### The density of crystals of space group R-3: selecting a candidate with a desired value

The aim here is to identify, among 13 crystals of space group R-3, a crystal whose density equals 5.072 g/cm³ within 0.100 g/cm³. Candidates are calculated one after another with PET-MAD-S 1.6+D3(BJ) in UPET 0.3.1.

The table below gives the mean atomic mass of every candidate, which is known in advance.

```
candidate  mean atomic mass (u)
Li8HfO6                   22.00
LiTaO3                    47.18
AgBiP2Se6                 85.26
MgSiO3                    20.08
LiAsCl6                   36.82
Na2MoSnO6                 35.66
Hf8O13                    77.90
LaI3                     129.90
MgSnO3                    38.20
Li8PbO6                   23.91
Mg3WO6                    35.27
Ge2H2O3                   27.90
MgGeO3                    28.99
```

The choice is guided by a trend in earlier results for crystals of space group R-3: those with a higher mean atomic mass mostly show a higher density.

1. MgSnO3 is calculated first and gives 5.673 g/cm³.
2. Being too high, this value points to a crystal with a lower mean atomic mass. Ge2H2O3, with 27.90 u, is calculated next and gives 3.476 g/cm³.
3. A straight line through the last two results places the target at a mean atomic mass of about 35.38 u. Of the remaining candidates, Mg3WO6 comes closest, with 35.27 u, and gives 5.447 g/cm³.
4. This result is too high, so a crystal with a lower mean atomic mass is taken next: MgGeO3, with a mean atomic mass of 28.99 u. It gives 5.006 g/cm³.

This crystal thus satisfies the criterion, and the search ends here.